This section looks for a crystal among 11 crystals with the wurtzite structure whose band gap is 1.35 eV, within 0.10 eV. Candidates are calculated one after another with revPBE in GPAW.

From earlier calculations, the candidates have the following values of the volume per atom.

```
candidate  volume per atom (Å³)
AlSb                     30.644
GaP                      21.679
SnC                      16.602
HfS                      21.259
MgO                      12.493
CdTe                     37.117
InAs                     30.101
BeO                       7.261
InSb                     37.172
MgTe                     35.325
InBi                     40.955
```

The choice of candidates follows a pattern seen in earlier results for crystals with the wurtzite structure: a larger volume per atom mostly comes with a smaller band gap.

The first candidate is InSb, and its band gap comes out as 0.00 eV. Too low. The search turns to AlSb, whose volume per atom of 30.644 Å³ is smaller, and finds 0.97 eV. Drawing a straight line through the last two points, the target lies near a volume per atom of 28.087 Å³. The closest candidate left is InAs, at 30.101 Å³, with a result of 0.00 eV. Contrary to the rule of thumb, InAs took the value further from the target. Clearly volume per atom does not decide everything, and the search continues. With the result too low, GaP follows, having a smaller volume per atom of 21.679 Å³. It gives 1.29 eV. This is the crystal that was looked for, so the search ends here.